We're looking through 12 crystals of space group P6_3/mmc for a maximum zone-centre phonon frequency without LO shift of 548 cm⁻¹, with a tolerance of 20 cm⁻¹. The maximum zone-centre phonon frequency without LO shift of each candidate is calculated with PBEsol in VASP 6.6.1 as we go. Here is the volume per atom for every candidate, taken from earlier calculations:

```
candidate,volume per atom (Å³)
ReP2,15.4
CsLiS,26.8
SrGaSn,27.5
CaAuSb,24.8
TaBeSi,12.6
Nb2Al3Ni,14.6
Mn3Si,10.9
Zn4Ga2O7,11.2
HgP2,21.6
SrIF,25.4
YOs2,17.5
Ti3GeC2,12.0
```

So for crystals of space group P6_3/mmc, earlier results say the volume per atom and the maximum zone-centre phonon frequency without LO shift mostly move in opposite directions. A larger volume per atom tends to mean a lower maximum zone-centre phonon frequency without LO shift, and we pick on that basis. We start with CaAuSb, whose maximum zone-centre phonon frequency without LO shift comes out as 197 cm⁻¹. Below the target. Next is TaBeSi, whose volume per atom is smaller at 12.6 Å³, giving 725 cm⁻¹. Taking a straight line through the last two results, the target lands at a volume per atom near 16.7 Å³, so we try YOs2, at 17.5 Å³, and get 219 cm⁻¹. A linear estimate from the last two results suggests a volume per atom of roughly 14.3 Å³. The nearest remaining candidate is Nb2Al3Ni, with 14.6 Å³, and it gives 535 cm⁻¹. This is the crystal that meets 548 cm⁻¹, and we stop.